### Adjusting the biaxial strain in the (001) plane to reach a wanted strain normal to the plane in CsCl (rock salt)

Problem: at which biaxial strain in the (001) plane does the strain normal to the plane of CsCl (rock salt) reach 0.48 %, within 0.06 %? We answer this with calculations using PBEsol in Quantum ESPRESSO. The calculations are limited to the settings -2, -1, +1 and +2 %.

The first run is at +2 %. It gives −0.58 %. The value so far is too low. We know that a crystal that is stretched in a plane usually gets thinner across it. This tells us which side to search. The next setting is −1 %, and it gives 0.30 %. The linear estimate is −1.6 %. Of the available settings, −2 % is nearest. It yields 0.62 %. No available setting meets the tolerance. The target 0.48 % falls between the results for −2 % and −1 %, which are neighbours. We report −2 % as the closest, giving 0.62 %. Linear interpolation puts the target near −1.6 %.